## A crystal with a chosen formation energy among crystals that contain copper

Finding which of the 12 crystals that contain copper has a formation energy of -0.133 eV/atom, within 0.020 eV/atom, meant calculating the candidates one after the other, which I did with r2SCAN in the unnamed code.

The mean atomic mass was known beforehand for all candidates, and I have listed it in the table below.

| candidate | mean atomic mass (u) |
|---|---|
| Al2InCuO4 (P-6m2) | 37.04 |
| ScCu2N2Cl (P-6m2) | 39.25 |
| CuPtIrRu (P3m1) | 137.98 |
| CdCu2SiTe4 (Aem2) | 97.25 |
| TaCu3Se4 (P-43m) | 85.93 |
| In2CuSbSe2 (I-4m2) | 95.48 |
| Ti2CuMo (Heusler) | 63.81 |
| CuGeAsS (R3m) | 60.79 |
| BeCu3S4 (P-43m) | 40.99 |
| InCu2Sn (P-6m2) | 90.16 |
| Ga3CuAs2Se2 (P-4m2) | 72.56 |
| NiCuPd2Sn4 (C2/m) | 101.24 |

Since earlier results for crystals that contain copper show that a higher mean atomic mass mostly comes with a higher formation energy, I let this guide the choice.

I started with CuGeAsS, whose formation energy came out at -0.277 eV/atom.

Being too low, the result pointed to a crystal with a higher mean atomic mass. That was Ti2CuMo, at 63.81 u, with a result of -0.124 eV/atom.

This is therefore the crystal the search was meant to find, reached after two runs.